# Which of the crystals that contain sulfur has the wanted minimum direct gap

Which of the 12 crystals that contain sulfur has a minimum direct gap of 0.71 eV, within 0.09 eV? We calculate the minimum direct gap of one candidate after another with PBEsol in GPAW. The table below gives the mean atomic mass of each candidate, which is already known.

| candidate | mean atomic mass (u) |
|---|---|
| ZrS2 (Pbcn) | 52 |
| Zn3Cd3Se2S4 (P3m1) | 68 |
| Li3BiS3 (R3c) | 47 |
| Bi3AsS3 (R3m) | 114 |
| LiGaS2 (I-42d) | 35 |
| NaGaS2 (I-42d) | 39 |
| MgZn4CdS6 (C2) | 49 |
| BaNa2S2 (P-3m1) | 49 |
| Cd4Se3S (P-43m) | 90 |
| Cd2SeS (Pmc2_1) | 84 |
| Zr2Se3S (C2) | 75 |
| KBiS2 (R-3m) | 78 |

To decide which candidate to try, we rely on earlier results for crystals that contain sulfur, in which those with a higher mean atomic mass mostly have a smaller minimum direct gap. Beginning with Cd4Se3S, we find a minimum direct gap of 0.58 eV. As this falls short, the next choice is Cd2SeS, whose mean atomic mass of 84 u is lower, and its result is 0.74 eV. This is the crystal we were looking for, so the search ends here after two runs.